**Setting biaxial strain in its plane to reach a chosen mean nearest-neighbour distance in MoSeS (single layer)**

For MoSeS (single layer), the question is which biaxial strain in its plane yields a mean nearest-neighbour distance of 2.462 Å, within 0.005 Å. The answer is sought through LDA calculations performed with SIESTA. The admissible settings are limited to 0, +1.5, +3 and +6 %.

At 0 %, the initial calculation yields 2.430 Å. At this stage the result is too low. It is known that stretching a crystal usually moves its atoms apart. The search therefore moves to +1.5 %, where the value is 2.439 Å. A linear estimate from the last two results places the target near +5.3 %. At +6 %, the closest setting available, the value is 2.472 Å. The results at +1.5 % and +6 % enclose the target. The next run, at +3 %, gives 2.449 Å. Between +3 % and +6 %, two neighbouring settings, the result passes through the target of 2.462 Å. Neither setting, however, gives a value within the tolerance, so the search finds no match. The nearest value is 2.472 Å, obtained with +6 %. Interpolating linearly gives an estimate of about +4.7 % for the target.